Suppose we need the mean nearest-neighbour distance of Na3P (P6_3/mmc) to be 2.884 Å, to within 0.001 Å. At which biaxial strain in the (0001) plane does that happen? Calculations with PBEsol in SIESTA 5.4.2 can tell us. You cannot pick any value you like here. Runs are possible at -2, -1, 0, +1 and +2 %, and at no other settings.

Our first try is at +2 %, and it gives 2.886 Å. So far the value is too high. Since stretching a crystal usually moves its atoms apart, the next setting should lie on the side this points to, so we try 0 %. It gives 2.876 Å. Between 0 % and +2 % the result crosses the target. A run at +1 %, inside that range, gives 2.884 Å. Here the result matches the target of 2.884 Å within the tolerance, and the search ends.